### The band gap of Mg2TeSe (I-42d) as a function of biaxial strain in the (001) plane, with a search for a target value

For Mg2TeSe (I-42d), I want the biaxial strain in the (001) plane that puts the band gap at 2.932 eV, within 0.010 eV. The runs use r2SCAN in the unnamed plane-wave code. The available settings are -2.4, -1.2, 0, +1.2 and +2.4 %, and I have no runs between them.

The first run, at 0 %, gives 3.009 eV.

As the value is too high and one run leaves the direction open, my second run is at −1.2 %, with 3.087 eV.

The last two runs, joined by a straight line, point to about +1.2 %. I take +1.2 % as the nearest setting and obtain 2.935 eV.

This is within the tolerance, so I stopped after three runs.